To find the pressure at which InBN2 (R3m) has a lattice parameter c of 15.5724 Å (within 0.0050 Å), I ran a series of PBE calculations with CP2K. The calculations can only be done at 0, 2, 4 and 8 GPa, not at values in between.

The search begins at 0 GPa, which gives 15.6658 Å.

The value so far is too high, and since pressure usually shortens the lattice parameters, the next setting to try is 4 GPa, which gives 15.6162 Å.

Following a linear estimate based on the last two runs, the target lies near 7.5 GPa. The nearest available choice, 8 GPa, gives 15.5712 Å.

That is within the tolerance of the target, so the search stops here.